Target: a minimum direct gap of 1.79 eV, within 0.10 eV, among 13 films with (100) faces. Each candidate is calculated separately with PBE in VASP 6.6.1.

From earlier calculations, the mean nearest-neighbour distance of each candidate is already known:

```
candidate	crystal structure	film	mean nearest-neighbour distance (Å)
Ga2SbP(100)	Pmn2_1	6.2 Å	2.44
LiAgF2(100)	Pmn2_1	9.4 Å	1.96
AlGa2Sb3(100)	Imm2	4.4 Å	2.65
AlGaO3(100)	C2/m	5.9 Å	1.86
ScGaO3(100)	C2/m	12.7 Å	1.90
In4SeS5(100)	C2	19.5 Å	2.58
ScInO3(100)	C2/m	17.5 Å	2.07
NbGaO4(100)	Cmmm	13.1 Å	1.89
AlGa4Sb5(100)	Imm2	8.8 Å	2.68
HfSnO4(100)	C2/m	10.5 Å	2.06
Ga5Sb2As3(100)	C2	9.4 Å	2.56
Mg5Te3Se2(100)	C2/m	13.7 Å	2.74
CoSbS(100)	Pmn2_1	3.6 Å	2.26
```

Earlier results for films with (100) faces show that those with a larger mean nearest-neighbour distance mostly have a smaller minimum direct gap. That guides which candidate to try.

Candidate 1 is AlGa4Sb5(100), with a minimum direct gap of 0.72 eV. Too low. Going to a smaller mean nearest-neighbour distance, I picked CoSbS(100) (2.26 Å), which gives 0.28 eV. Against the rule of thumb, CoSbS(100) moved away from the target. Mean nearest-neighbour distance is a guide, not the whole story. To bring the value up I chose AlGaO3(100), with a smaller mean nearest-neighbour distance (1.86 Å). It gives 2.95 eV. The last two results, joined by a straight line, point to a mean nearest-neighbour distance of about 2.03 Å. Among the candidates left, HfSnO4(100) is nearest, with 2.06 Å, and gives 1.85 eV. This crystal fits the target of 1.79 eV. The search ends here.